The question here is which pressure brings the Fermi velocity of NiSi2 (fluorite) to 6.31 ×10⁵ m/s, with a tolerance of 0.03 ×10⁵ m/s. The runs were done with PBEsol in FLEUR. We took the structures as relaxed with PBE and did not relax them again. Keep in mind that runs can be done only at 0, 4, 8, 12 and 16 GPa.

Our first run is at 0 GPa. It yields 6.81 ×10⁵ m/s. Starting from an extreme setting gave a value that is too high. That leaves settings on one side only, and the next run, with 8 GPa, gives 6.43 ×10⁵ m/s. A straight line through the two latest results hits the target at about 10.5 GPa. The closest setting is 12 GPa, with a result of 6.30 ×10⁵ m/s. That is close enough to the target of 6.31 ×10⁵ m/s, and the search stops.